## Lattice thermal conductivity at 300 K of KMgF3 (cubic perovskite) as a function of pressure

Goal: find the pressure at which the lattice thermal conductivity at 300 K of KMgF3 (cubic perovskite) reaches 7.3 W/(m K), within 0.2 W/(m K). Calculations with PBEsol in VASP 6.6.1. Runs are possible only at 0, 3, 6 and 9 GPa.

At 0 GPa the result is 6.1 W/(m K).
Starting at an end of the range gave a value that was too low. That leaves settings on one side only. The next run uses 3 GPa and gives 7.4 W/(m K).
That meets the target of 7.3 W/(m K) within tolerance. Search closed after two runs.
An interpolation puts exactly 7.3 W/(m K) at roughly 2.77 GPa.